Using PBE in the unnamed plane-wave code, we seek the uniaxial strain along z for which the band gap of ZnS (wurtzite) comes to 2.23 eV, allowing a tolerance of 0.01 eV. Only the settings -3, -2.4, -1.8, -1.2, -0.6 and 0 % were available for the calculations, and any answer must be drawn from them.

A first calculation at -0.6 % gives 2.12 eV.

The result lies below the target, and with only one run the direction is unknown, so a second run follows at 0 %, giving 2.08 eV.

Drawing a straight line through the last two results places the target near -2.25 %. The run at -2.4 %, the nearest possible setting, gives 2.21 eV.

From the last two runs, a linear estimate puts the target at roughly -2.77 %. At -3 %, the closest setting available, the result is 2.23 eV.

That is close enough to the target of 2.23 eV, and the search is complete after four runs.